The task is to find the share of Ca replaced by Sr at which Ca (fcc) has a density of states near the Fermi level of 1.300 states/eV per atom, to within 0.010 states/eV per atom, using calculations with PBEsol in VASP. For this task, the runs have been set up at 0, 25, 50, 75 and 100 % and at no other settings.

We begin with a run at 0 %, which gives 1.178 states/eV per atom. Run one took an extreme setting and fell short. Settings on one side are all that is left. Trying 25 % gives 1.238 states/eV per atom. A linear estimate from the last two runs puts the target at roughly 51 %. The nearest setting available is 50 %, which gives 1.301 states/eV per atom. This lies within the tolerance of the target, so the search ends here.